**BaGe3SnO9 (P-6c2): the pressure required for a prescribed lattice parameter a**

We sought the pressure at which the lattice parameter a of BaGe3SnO9 (P-6c2) reaches 6.5271 Å, within 0.0200 Å, using rigid-ion Morse calculations in LAMMPS 22 Jul 2025. Runs can be carried out only at 0, 4, 8 and 16 GPa, with no intermediate settings.

The search starts at 0 GPa with a result of 7.0065 Å. It is known that pressure usually shortens the lattice parameters. As the value reached so far is too high, the search moves to the side this points to, where 4 GPa gives 6.8678 Å.

According to a linear estimate from the last two runs, the target is reached at about 13.8 GPa. At 16 GPa, the closest available setting, we find 6.5368 Å. This value is within the tolerance, so the search ends after three runs.